# Minimum optical phonon frequency of MgZnO2 (P-6m2) as a function of strain along [0001] under uniaxial stress

Target: a minimum optical phonon frequency of 195.02 cm⁻¹ for MgZnO2 (P-6m2), within 0.30 cm⁻¹. Setting: strain along [0001] under uniaxial stress. Method: PET-OMAD-S in UPET. The available settings are limited to -0.8, 0, +0.8 and +1.6 %.

First up is 0 %, giving 194.32 cm⁻¹. Since the result is below the target and one run cannot show the way, the next run is at +1.6 %. It comes out at 173.29 cm⁻¹. Wrong direction. The next run goes to the other side, to -0.8 %, and gives 195.14 cm⁻¹. This result is within tolerance, and the search is done.

For reference, the runs described so far are collected below in the order in which they were made.

| strain (%) | min. optical phonon at Γ (cm⁻¹) |
|---|---|
| 0 | 194.32 |
| 1.6 | 173.29 |
| -0.8 | 195.14 |